Target: a formation energy of -1.4107 eV/atom within 0.1000 eV/atom. Candidates: 12 crystals of space group C2/m. Calculations: MACE-MPA-0, MACE, one at a time. Earlier calculations give the following values of mean nearest-neighbour distance for the candidates.

```
candidate,mean nearest-neighbour distance (Å)
BaCa3O4,2.4086
ZrSiSn2O8,1.9236
CuAu5Sn6,2.7849
Al5Cu,2.7739
Ti2CrN3,2.0602
Ba2TiRuO6,2.1520
Co3Ni2Si10,2.3182
TaAs2,2.6206
Li2TaNbO6,2.0017
ZnGa4CdO8,1.9581
Sc5Ga2N7,2.1933
Y2AlCu3O6,1.9276
```

Trend for crystals of space group C2/m from earlier results: larger mean nearest-neighbour distance, mostly higher formation energy. The candidates are chosen accordingly.

First candidate: Y2AlCu3O6, with a formation energy of -2.3340 eV/atom. Too low, so a crystal with a larger mean nearest-neighbour distance is next: Sc5Ga2N7, with mean nearest-neighbour distance 2.1933 Å. It gives -1.3733 eV/atom. The target is -1.4107 eV/atom, and this crystal meets it. Total: two runs.